The goal was to identify which of 13 crystals that contain scandium has a band gap of 2.547 eV to within 0.200 eV. For this purpose, the band gap was calculated with SCAN in VASP, one candidate after another. Structural relaxation had been carried out separately with PBEsol before the properties were computed.

The known values of the mean atomic mass for the candidates are collected in the following table.

| candidate | structure | mean atomic mass (u) |
|---|---|---|
| LaScAlBiO6 | I-4 | 52 |
| YSc3In3N7 | R3m | 48 |
| NaScSi2O6 | C2/c | 22 |
| CuScO2 | R-3m | 35 |
| Li4ScNbN4 | P2/m | 22 |
| ScAl7N8 | Cm | 22 |
| Sc2AlInN4 | R-3m | 36 |
| LiScPd2 | P4/mmm | 66 |
| ScZn2Se3F | P-6m2 | 62 |
| MgSc4ZnSe8 | F-43m | 64 |
| ScZrRu2 | P4/mmm | 85 |
| GdScTe2 | R-3m | 114 |
| YScO3 | R-3 | 36 |

Earlier results for crystals that contain scandium link a higher mean atomic mass to a smaller band gap in most cases, and this tendency served as a guide in choosing among them.

We began with ScZrRu2, for which the calculation yields 0.000 eV. As the value lies below the target, the search continued with YSc3In3N7, which has a lower mean atomic mass of 48 u and gives 1.197 eV. The value falls short of the target, and we therefore selected CuScO2, whose mean atomic mass of 35 u is lower. Its calculation gives 2.503 eV. Its value matches the target of 2.547 eV within the tolerance, so this is the crystal that was sought.